**Locating a desired formation energy among crystals that contain sodium**

I searched 11 crystals that contain sodium for a formation energy of -2.447 eV/atom within 0.080 eV/atom. The formation energy of each candidate was computed individually with PBEsol in the unnamed code. The table below lists the volume per atom of each candidate, taken from earlier calculations.

```
candidate   structure  volume per atom (Å³)
NaIn3Ag2S6       C2/m                19.616
NaInO          P4/mmm                16.546
Na3SbSe4        I-43m                25.396
NaMoSO            R3m                13.372
KNa2CuO2         I4mm                16.771
Na2TiO3          C2/c                10.901
Na2TaNbO6      P4/mmm                12.277
K3Na3Bi2        P-6m2                37.505
NaMg2AlTe4      I-42m                33.506
Na2TaNbO6          R3                11.882
NaCu7O4          C2/m                13.329
```

In earlier results for crystals that contain sodium, those with a larger volume per atom mostly had a higher formation energy. I relied on this when choosing the next candidate.

I began with KNa2CuO2, which gave -1.111 eV/atom. The value was too high. Na2TiO3 has a smaller volume per atom (10.901 Å³) and gave -2.469 eV/atom. That places the crystal within the tolerance, and the search among the candidates ended there.